Candidates from a set of 13 crystals that contain magnesium are calculated one at a time with PET-MAD-S 1.6+D3(BJ) in UPET, until one shows a formation energy of -1.077 eV/atom within 0.050 eV/atom. For every candidate, the mean atomic mass is already known and appears in the following table.

| candidate | mean atomic mass (u) |
|---|---|
| Ca3MgCl8 (C2/m) | 35.7 |
| Mg3HgSe2S2 (Pmm2) | 61.9 |
| MgMoN2 (P6_3/mmc) | 37.1 |
| Mg2Cd3Te5 (R3m) | 102.4 |
| MgCdHgTe3 (C222) | 120.0 |
| Cs2MgCdBr6 (P-6m2) | 88.2 |
| MgZn3Cl8 (Immm) | 42.0 |
| MgCdTeS (Cm) | 74.1 |
| MgScS2I (I-4m2) | 52.1 |
| MgScTe2I (I-4m2) | 90.3 |
| Mg6Te5Se (P-3m1) | 71.9 |
| Mg2Zn2SeS3 (R3m) | 44.3 |
| Mg3CdSe2S2 (Cm) | 50.9 |

In earlier results for crystals that contain magnesium, the formation energy is mostly higher where the mean atomic mass is higher. This guides which candidate we examine next.

We start with Ca3MgCl8, whose formation energy comes out at -2.634 eV/atom. Since the result is too low, the next candidate has a higher mean atomic mass. For Mg2Cd3Te5 (102.4 u), we obtain -0.753 eV/atom. A linear estimate from the last two points suggests a mean atomic mass near 90.9 u. The closest remaining candidate is MgScTe2I, at 90.3 u, giving -1.103 eV/atom. With this result, the search finds the crystal that matches the target of -1.077 eV/atom.